Out of 12 crystals of space group P3m1 that contain selenium, which one comes to a band gap of 0.64 eV, within 0.09 eV? We check the candidates one after another with r2SCAN in VASP 6.6.1. The crystal structures were relaxed beforehand with PBEsol, a different method from the one used for these values.

What we already know is the mean atomic mass of each crystal:

| candidate | mean atomic mass (u) |
|---|---|
| Zn6TeSeS4 | 60.59 |
| Pb2SeS | 131.36 |
| Mg2Cd4Te3Se3 | 93.16 |
| Zn3SeS2 | 56.54 |
| Mg2Hg4Te3Se3 | 122.56 |
| CuBiSe2 | 107.62 |
| Be3Cd3SeS5 | 50.29 |
| CdPb2SeS2 | 111.65 |
| Cd3TeSe2 | 103.80 |
| GaIn2Te2Se | 105.59 |
| CoPb2TeSe2 | 126.48 |
| Hg2TeSe | 151.94 |

Previous results give us a rule of thumb for crystals of space group P3m1 that contain selenium. When their mean atomic mass is higher, their band gap is mostly smaller, and this guides the choice.

First up is Zn6TeSeS4, and its band gap is 0.75 eV.

That is too high, so the next pick has a higher mean atomic mass: Mg2Cd4Te3Se3, at 93.16 u. It gives 0.97 eV.

So Mg2Cd4Te3Se3 went the wrong way. The rule of thumb does not always hold, and the mean atomic mass is only part of the picture. To lower the result, we pick GaIn2Te2Se, whose mean atomic mass is higher at 105.59 u. The calculation gives 0.00 eV.

The last two results, joined by a straight line, reach the target at a mean atomic mass of about 97.39 u. Among the remaining crystals, Cd3TeSe2 is nearest with 103.80 u, giving 0.61 eV.

So this is the crystal we set out to find, and it took four runs to get there.